### Search over the thickness of a film with (001) faces for a target ionisation energy of ZrGeO4 (I4_1/a)

The thickness of a film with (001) faces at which the ionisation energy of ZrGeO4 (I4_1/a) reaches 7.505 eV, within 0.007 eV, is sought by calculations with PBE in VASP. All calculations were performed on structures relaxed with PBEsol. No settings other than 5.3, 7.9, 10.5 and 13.2 Å were considered in the runs.

Starting at 7.9 Å, a value of 7.481 eV is obtained. The value is too low. Since one run does not show which way to go, a second run is made at 13.2 Å, giving 7.510 eV. With this, the tolerance is satisfied. In total, two runs were made.